This search looks for the biaxial strain in the (001) plane that gives ZrN (rock salt) a volume per atom of 12.39 Å³, with a tolerance of 0.05 Å³. All runs use r2SCAN in VASP. The available settings are limited to -1.2, 0, +1.2 and +2.4 %.

The run at +1.2 % comes first and gives 12.30 Å³. So far the value was too low. The next setting, +2.4 %, lies on the side indicated by the fact that stretching a crystal usually gives it more volume. Its result was 12.54 Å³. Settings +1.2 % and +2.4 % are neighbours, and the target of 12.39 Å³ lies between their results. Neither result falls within the tolerance. The closest is +1.2 %, with 12.30 Å³. A linear interpolation between the two reaches the target at about +1.7 %.